Calculations with VASP, using LDA, are employed to determine the strain along [100] under uniaxial stress at which the uniaxial stress of RbKH4N2 (Pm) equals 0.42 GPa to within 0.05 GPa. Calculations are, however, available only at -1.5, -0.75, +0.75 and +1.5 %, so the answer must be drawn from these settings alone.

The calculation at -1.5 % returns -0.45 GPa. Because more stretching needs more tensile stress, a value that is too low indicates which side of the range to explore. The next run, at +0.75 %, yields 0.22 GPa. Drawing a straight line through the two most recent results, one expects the target at roughly +1.42 %. At +1.5 %, the nearest available setting, the value is 0.45 GPa. This agrees with the target of 0.42 GPa to within the tolerance, and the search ends after three runs.

The runs described above are listed in the table below, in the order in which they were carried out.

| strain (%) | uniaxial stress (GPa) |
|---|---|
| -1.5 | -0.45 |
| 0.75 | 0.22 |
| 1.5 | 0.45 |